This section determines, by PBE calculations in VASP 6.6.1, the strain along [001] under uniaxial stress that brings the minimum optical phonon frequency of SnO2 (rutile) to 107.1 cm⁻¹ within 0.4 cm⁻¹. Runs can be performed at -3, -1.5, 0, +1.5 and +3 %, and at no other setting.

The search begins at 0 %, where the value obtained is 108.2 cm⁻¹.

Since the result lies above the target and one run fixes no direction, a further run is made at +3 %. It yields 113.0 cm⁻¹.

The value moved away from the target. The setting is therefore changed in the opposite direction, to -1.5 %, giving 106.9 cm⁻¹.

With this result the target of 107.1 cm⁻¹ is reached within the tolerance, and the search stops.